**Finding the biaxial strain in the (10-10) plane that gives Ga4InAs2P3 (R3m) the wanted in-plane stress**

We look for the biaxial strain in the (10-10) plane that gives Ga4InAs2P3 (R3m) an in-plane stress of −2.61 GPa, within 0.30 GPa. Each run is a GFN1-xTB calculation in tblite 0.8.0. Pick the setting from this list: -2, -1, +1 and +2 %. Other values cannot be run.

Run 1 is at −1 %. We get −1.29 GPa.

The value so far is too high. Since more stretching needs more tensile stress, we move to −2 %. It gives −2.64 GPa.

The result at −2 % is −2.64 GPa. This is close enough to −2.61 GPa, so we stop here.

Between the runs, interpolation gives exactly −2.61 GPa at about −1.98 %.